The task is to find, among 14 crystals that contain oxygen, one with a band gap of 3.6 eV ± 0.2 eV. Candidates are calculated one by one with PBE+D2 in Quantum ESPRESSO 7.5. All calculations start from structures relaxed with PBEsol. The mean atomic mass of each candidate is listed below. These values are already known.

\begin{tabular}{lrr}
\hline
candidate & structure & mean atomic mass (u) \\
\hline
SiO2 & P4\_32\_12 & 20.0 \\
Cd2FeAgO4 & P2/m & 56.6 \\
MgTiO3 & R-3 & 24.0 \\
NbInO4 & P2/c & 45.3 \\
Al2GaInO6 & P-3m1 & 33.5 \\
Mg6TeSeO12 & R-3 & 27.2 \\
Ca3SnO & Pm-3m & 51.0 \\
Zn3CdO4 & P3m1 & 46.6 \\
Nb2O5 & I4/mmm & 38.0 \\
V2CdO6 & C2/m & 34.5 \\
Sr2MnFeO6 & P4/mmm & 38.2 \\
Nb2O5 & P2/m & 38.0 \\
CoAgO2 & P6\_3/mmc & 49.7 \\
SiO2 & rutile & 20.0 \\
\hline
\end{tabular}

In crystals that contain oxygen, mean atomic mass and band gap mostly move in opposite directions, according to earlier results. So a higher mean atomic mass points to a smaller band gap. This guides the choice.

1. The first calculation, for Ca3SnO, gives 0.0 eV.
2. That is too low. The next candidate has a lower mean atomic mass. It is Mg6TeSeO12, at 27.2 u, and it gives 2.7 eV.
3. The value is too low. So the next pick is SiO2 (P4_32_12), whose mean atomic mass is lower, at 20.0 u. It gives 5.6 eV.
4. A straight line through the last two results reaches the target at a mean atomic mass near 25.0 u. The closest candidate still left is MgTiO3 (24.0 u), which gives 3.6 eV.

This crystal matches the target. The search ends after four runs.